## Setting the electronic permittivity of YAgO2 (P6_3/mmc) through the biaxial strain in the (0001) plane

Calculations with PBE, carried out in VASP, are used to find the biaxial strain in the (0001) plane at which YAgO2 (P6_3/mmc) has an electronic permittivity of 4.84, to within 0.01. At settings other than 0, +1.2, +2.4 and +3.6 %, no runs could be done.

The first run, at 0 %, gives 4.92. The first run was made at one end of the available range of settings, and its value was too high. Only settings on one side therefore remain, and the next run, at +1.2 %, gives 4.88. A straight line fitted through the two latest points meets the target near +2.4 %. The closest setting available, +2.4 %, yields 4.86. Drawing a straight line through the two most recent results gives an estimate of about +3.6 %. At the nearest available setting, +3.6 %, the value is 4.84. The deviation from the target is now within the tolerance, and the search is concluded.

The following table records each run in the sequence in which it was made.

```
strain (%)  electronic relative permittivity
0                                       4.92
1.2                                     4.88
2.4                                     4.86
3.6                                     4.84
```